Task: find the pressure that gives Pb2TeSe (R-3m) a volume per atom of 29.7 Å³, within 0.1 Å³. The answer comes from PBEsol calculations done in VASP. Runs can only be done at 0, 0.5, 1 and 2 GPa.

The first run, at 0.5 GPa, gives 30.5 Å³. The current result is too high, and pressure lowers the volume per atom. The search therefore continues with 1 GPa, which gives 30.2 Å³. A straight line through the last two points crosses the target at about 1.83 GPa. Of the available settings, 2 GPa is nearest. It gives 29.7 Å³. This is within the tolerance. The search is complete.